We want the biaxial strain in the (0001) plane at which CaSnPbCl6 (P312) has an effective electron mass of 0.688 mₑ, give or take 0.006 mₑ. I used PBEsol in GPAW 26.7.0 to find it. The runs are limited to -1.2, 0, +1.2 and +2.4 %.

Starting at 0 %, I got 0.606 mₑ. The value is below the target. With a single run the direction is unclear, so I tried -1.2 %. That gives 0.575 mₑ. Drawing a straight line through the last two points puts the target near +3.2 %. The nearest setting I can use is +2.4 %. It gives 0.690 mₑ. This one is within the tolerance. The search is finished.